Target for this search: a band gap of 1.643 eV, within 0.070 eV, among 12 crystals that contain phosphorus. The candidates are calculated one by one with GFN1-xTB in tblite 0.8.0. For each candidate, the volume per atom is available from earlier work and is summarised here.

| candidate | volume per atom (Å³) |
|---|---|
| B5SbP6 (Amm2) | 17.05 |
| B6SbAsP4 (C222) | 12.84 |
| B6AsP5 (Cm) | 12.15 |
| B2PN (Pm) | 12.30 |
| AlB7P8 (Imm2) | 16.49 |
| AlB3PN3 (Imm2) | 11.13 |
| AlB5P6 (P-6m2) | 17.72 |
| B2AsP (R3m) | 12.51 |
| B12Bi2SbAs3P6 (Pm) | 13.67 |
| GaB5P6 (Cm) | 13.64 |
| B2PN (P-6m2) | 12.96 |
| B4AsP3 (I-42m) | 12.25 |

In earlier work on crystals that contain phosphorus, crystals with a larger volume per atom have mostly shown a smaller band gap. The next candidate is chosen with this in mind.

1. First, B4AsP3 was calculated, giving 1.838 eV.
2. Too high. Following the rule of thumb, B6SbAsP4 was chosen next for its larger volume per atom of 12.84 Å³, and it gave 1.537 eV.
3. Drawing a straight line through the previous two results pointed to a volume per atom of about 12.63 Å³. Among those left, B2AsP (12.51 Å³) was closest. Its result was 1.651 eV.

This identifies the crystal in question, and no further candidates were examined.